**A prescribed minimum direct gap for MgO (P6_3/mmc) and the thickness of a film with (11-20) faces required to reach it**

It is asked at which thickness of a film with (11-20) faces the minimum direct gap of MgO (P6_3/mmc) reaches 3.237 eV, within 0.007 eV. The question is answered by calculations with LDA in SIESTA 5.4.2. The geometries had been obtained in advance by relaxation with PBE. The settings open to calculation are restricted to 3.5, 5.3, 7 and 8.8 Å.

The search is begun at 7 Å, where 3.102 eV is obtained. This falls short of the target, but one run alone does not reveal how the value responds to the setting. A second run at 3.5 Å gives 3.236 eV. The tolerance is thereby met, and no further runs are needed.